This search goes through 10 crystals of four elements to find a density of 2.847 g/cm³, within 0.200 g/cm³. One candidate is calculated at a time, using PBE in VASP 6.6.1. The table below gives the mean atomic mass of each candidate, known in advance.

\begin{tabular}{lrr}
\hline
candidate & structure & mean atomic mass (u) \\
\hline
MnInNiAg & P4mm & 84 \\
YAl3P3N & Cm & 35 \\
MgGePN & P3m1 & 35 \\
SrAgSeCl & P4/nmm & 77 \\
TiAlWC & P6\_3mc & 68 \\
NaSnHBr2 & P4/mmm & 61 \\
Al3CuTe2S3 & P-62m & 55 \\
La2FeRuSi2 & P-4m2 & 82 \\
KLi4Ag3S4 & P-43m & 43 \\
HfSi2GeO8 & Pmmm & 36 \\
\hline
\end{tabular}

For crystals of four elements, earlier results show that the density is mostly higher where the mean atomic mass is higher. This helps in choosing which candidate to try. La2FeRuSi2 is calculated first. The result is 6.507 g/cm³. The result is above the target. A crystal with a lower mean atomic mass is next, Al3CuTe2S3 at 55 u, and it gives 3.224 g/cm³. The value lies above the target, so the next candidate needs a lower mean atomic mass. HfSi2GeO8, with 36 u, gives 6.165 g/cm³. This is against the rule of thumb: HfSi2GeO8 lies further from the target. Other factors besides the mean atomic mass matter. The search continues. Since the value is too high, YAl3P3N is chosen next for its lower mean atomic mass, 35 u. It gives 2.896 g/cm³. This crystal meets the target, which ends the search after four runs.